Tuning the density of WP2 (Cmc2_1) by biaxial strain in the (001) plane

Using UPET with PET-OMAD-S, we searched for the biaxial strain in the (001) plane that brought the density of WP2 (Cmc2_1) to 9.62 g/cm³, within a tolerance of 0.02 g/cm³. Only the settings -2, -1, 0, +1 and +2 % were available for the calculations.

The first run, at 0 %, gave 9.37 g/cm³. Because stretching a crystal usually lowers its density and the last result was too low, the search proceeded to -2 %. This run gave 9.61 g/cm³. The target of 9.62 g/cm³ was thus met within the tolerance, and no further runs were made.